### Finding the share of Pb replaced by Cd that gives PbF2 (fluorite) a chosen mean nearest-neighbour distance

At what share of Pb replaced by Cd does the mean nearest-neighbour distance of PbF2 (fluorite) come to 2.438 Å, within 0.010 Å? Calculations with PBE in Quantum ESPRESSO 7.5 answer this. The available settings are limited to 0, 25, 50, 75 and 100 %.

At 0 %, the first calculation yields 2.596 Å. The value from the first run, made at one end of the range of settings, is too high. The remaining candidates all lie on one side of it. Taking 25 % next, we get 2.471 Å. We are heading in the right direction, just not far enough yet. At 75 % the result is 2.413 Å. Drawing a straight line through the last two results, we expect the target near 53 %. We take the closest available setting, 50 %, and get 2.443 Å. The result is close enough to the target, so we are done after four runs.

For reference, here are all of these runs again, in the order they were carried out.

```
share replaced (%)  mean nearest-neighbour distance (Å)
0                                                 2.596
25                                                2.471
75                                                2.413
50                                                2.443
```